## Screening crystals that contain indium by minimum direct gap

Among 10 crystals that contain indium, you look for a minimum direct gap of 4.578 eV, with a tolerance of 0.070 eV. The calculations run one by one in GPAW 26.7.0 with HSE06@PBE. The crystal structures were relaxed with PBEsol before these calculations.

You start from the known mean atomic masses of the candidates, listed below.

```
candidate    structure  mean atomic mass (u)
Al4In2As5P          Cm                  61.9
AlGa2InP4           Pm                  50.6
AlGa4InP6           R3                  50.5
InAgAsCl    I2_12_12_1                  83.3
YGaInN3             Cm                  52.6
Al3InN4         I4/mmm                  31.5
Al2Ga3InP6          R3                  47.0
GaInN2          Pmn2_1                  53.1
GaInHgSe4         Aem2                 100.1
GaInN2          Pmc2_1                  53.1
```

Earlier results for crystals that contain indium show that a higher mean atomic mass mostly goes with a smaller minimum direct gap. We use this to choose the next candidate.

You start with Al4In2As5P, which gives 2.010 eV.

To raise the value, you take Al3InN4, with a lower mean atomic mass (31.5 u), and obtain 4.586 eV.

The value is close enough to 4.578 eV, so this crystal is the answer.